The 10 crystals that contain aluminium are searched for an elastic constant C33 of 55 GPa, within 9 GPa, by calculating one candidate at a time with MACE-MPA-0 in MACE 0.3.16.

For each candidate, the volume per atom from earlier calculations is as follows.

```
candidate             volume per atom (Å³)
YbLaAl2O6 (P-3m1)                    12.88
TaAl3Rh2 (P4mm)                      14.63
AlGa2InSb4 (R3m)                     31.33
MnAl5Co2Ni2 (P4/mmm)                 12.05
LaLuAl2O6 (P4/mmm)                   10.47
Al6CoAg (P-6m2)                      15.86
AlCuAg2 (P3m1)                       15.96
NbAl5 (R-3c)                         15.86
Mg2AlCuTe4 (I-42m)                   31.30
Ti2Al5Ru (P4/mmm)                    15.36
```

Earlier results for crystals that contain aluminium show that a larger volume per atom mostly goes with a lower elastic constant C33. This guides the choice among the candidates.

Starting with MnAl5Co2Ni2 gives 181 GPa. Since the value is too high, the search moves to a larger volume per atom: AlCuAg2 (15.96 Å³), giving 161 GPa. Too high, hence a larger volume per atom. Mg2AlCuTe4, at 31.30 Å³, gives 59 GPa. This crystal meets the target 55 GPa within the tolerance and ends the search after three runs.